This entry records a search for the biaxial strain in the (110) plane that brings the density of SrF2 (fluorite) to 4.328 g/cm³, with a tolerance of 0.008 g/cm³. Each run uses WC in Quantum ESPRESSO 7.5. The settings open to calculation are limited to -1.5, -0.75, 0, +0.75 and +1.5 %.

Starting at 0 %, the result is 4.361 g/cm³. At this stage the result is too high. It is known that stretching a crystal usually lowers its density, so the search moved to +1.5 %, which gave 4.287 g/cm³.

A linear estimate from the last two runs puts the target at roughly +0.67 %. The closest setting available is +0.75 %, and it gives 4.324 g/cm³. The run at +0.75 % gives 4.324 g/cm³, which meets the target of 4.328 g/cm³. This took three runs in all.